Calculations with SevenNet-0 in SevenNet 0.13.0 were used to find at which pressure the volume per atom of GaN (wurtzite) came to 11.319 Å³, within 0.030 Å³. At no setting other than 0, 2.5, 5, 7.5 and 10 GPa was a run possible.

At 0 GPa, the starting point, the result was 11.747 Å³. It was known that pressure lowers the volume per atom. As the value was too high, 5 GPa was chosen next, and it gave 11.442 Å³. A straight line through the last two runs reached the target at about 7.0 GPa. The nearest available setting, 7.5 GPa, gave 11.302 Å³. This met the tolerance, and the search stopped after three runs.